Which of the crystals of space group R3 has the wanted transverse speed of sound

Which of the 11 crystals of space group R3 has a transverse speed of sound of 2.0 km/s, within 0.1 km/s? We calculate the transverse speed of sound of one candidate after another with SevenNet-l3i5 in SevenNet 0.13.0.

Each candidate has already had its mean nearest-neighbour distance calculated, and these earlier results are summarised below.

```json
[
  {"candidate": "Al3InO6", "mean nearest-neighbour distance (Å)": 1.9109},
  {"candidate": "LiTa2AgO6", "mean nearest-neighbour distance (Å)": 2.0163},
  {"candidate": "CdBiO3", "mean nearest-neighbour distance (Å)": 2.2165},
  {"candidate": "ScAl3O6", "mean nearest-neighbour distance (Å)": 1.9008},
  {"candidate": "Li2NbAsO6", "mean nearest-neighbour distance (Å)": 1.9247},
  {"candidate": "CaSc2HfO6", "mean nearest-neighbour distance (Å)": 2.0878},
  {"candidate": "La2ScAlO6", "mean nearest-neighbour distance (Å)": 2.0685},
  {"candidate": "Ni8Si7Ge", "mean nearest-neighbour distance (Å)": 2.3686},
  {"candidate": "YAlGa2O6", "mean nearest-neighbour distance (Å)": 1.9686},
  {"candidate": "CaZnSn2O6", "mean nearest-neighbour distance (Å)": 2.0892},
  {"candidate": "Sc2GaInO6", "mean nearest-neighbour distance (Å)": 2.0432}
]
```

Among crystals of space group R3, a larger mean nearest-neighbour distance has mostly gone together with a lower transverse speed of sound in earlier results. This trend, which we apply only within crystals of space group R3, guides our choice.

The search starts with Sc2GaInO6, for which the result is 3.6 km/s. That is too high, so the next candidate should have a larger mean nearest-neighbour distance: CdBiO3, with 2.2165 Å, which gives 1.9 km/s. This crystal satisfies the target of 2.0 km/s, which ends the search.